Which of 11 crystals that contain gallium has a band gap of 0.7 eV, within 0.1 eV? The band gap is calculated with RPBE in GPAW 26.7.0, one candidate at a time. Relaxation of the crystal structures was done first, with LDA.

For each candidate, the mean atomic mass is already available:

| candidate | structure | mean atomic mass (u) |
|---|---|---|
| Ga3AlN4 | P-43m | 37 |
| Ga3B3Sb5As | Cm | 77 |
| Ga3AlAs4 | Cm | 67 |
| Ga2Te3 | Cc | 104 |
| GaAuTe2 | P3m1 | 130 |
| GaInSb2 | R3m | 107 |
| Ga3AlN4 | Cm | 37 |
| AlGa3P4 | Cm | 45 |
| GaInAsN | R3m | 68 |
| GaIn7As2P6 | Pm | 76 |
| YAlGa2N4 | Pm | 39 |

For crystals that contain gallium, earlier results link a higher mean atomic mass to a smaller band gap in most cases. The choice of the next candidate follows this trend.

1. For the first candidate, Ga3AlN4 (P-43m), the band gap comes out as 2.6 eV.
2. This is too high, so the next candidate has a higher mean atomic mass: Ga2Te3, at 104 u. It gives 0.7 eV.

This is the crystal that was looked for, and the search stops here.